The aim is to find the pressure at which CS2 (rutile) has a minimum direct gap of 3.007 eV (within 0.030 eV), using mBJ calculations carried out with VASP. Prior to computing the properties, each structure was relaxed with HSE06+D3. At 0, 1.5, 3 and 4.5 GPa, and at no other setting, runs could be performed.

At 0 GPa, the initial value is 3.852 eV.

At the outermost setting the value already exceeded the target, which leaves settings on one side only. Of these, 1.5 GPa is run next, with a result of 3.329 eV.

A linear estimate from the last two points puts the target near 2.4 GPa, so the next run is at 3 GPa, the closest available setting. It yields 3.075 eV.

Moving in the same direction but further, to 4.5 GPa, yields 2.902 eV.

Between the adjacent settings 3 GPa and 4.5 GPa the results enclose 3.007 eV without either lying within the tolerance. A linear estimate between them gives about 3.6 GPa. The closest of the computed results is 3.075 eV, obtained for 3 GPa.